The question is which of 12 films with (11-20) faces that contain tellurium reaches an ionisation energy of 4.678 eV, with a tolerance of 0.030 eV. Candidates are calculated individually with PBE in GPAW. The following values of the mean nearest-neighbour distance come from earlier calculations on the candidates.

```
candidate          crystal structure                     film  mean nearest-neighbour distance (Å)
Ge2SnTeSe2(11-20)               P3m1                    8.3 Å                                 2.68
AuSbTe2(11-20)                   R3m                    4.1 Å                                 2.70
Pb3Te2Se(11-20)                P-3m1                    9.1 Å                                 2.98
Al4TeSeC2(11-20)                   –   7 Å, Se at the surface                                 2.07
ZnCdTe2(11-20)                   R3m                    4.5 Å                                 2.65
Cd2TeS(11-20)                      –   8 Å, Te at the surface                                 2.60
CdGe2Te3(11-20)                    –  13 Å, Cd at the surface                                 2.79
InAuTe2(11-20)                   R3m                    4.6 Å                                 2.71
SnPbTe2(11-20)                  R-3m                    4.6 Å                                 2.99
SnPbTe3(11-20)                   R3m                    6.5 Å                                 2.88
ZnTe(11-20)                 wurtzite                    8.7 Å                                 2.61
Be2Cd2TeS3(11-20)               P3m1                    9.8 Å                                 2.29
```

The candidates are films with (11-20) faces that contain tellurium. For such films with (11-20) faces that contain tellurium, earlier results link a larger mean nearest-neighbour distance with a lower ionisation energy in most cases. The choice relies on this link. For the first candidate, Ge2SnTeSe2(11-20), the ionisation energy comes out as 4.843 eV. The result is too high, so the next candidate has a larger mean nearest-neighbour distance: CdGe2Te3(11-20), at 2.79 Å. It gives 4.679 eV. This crystal is the one that was looked for, and the search ends here.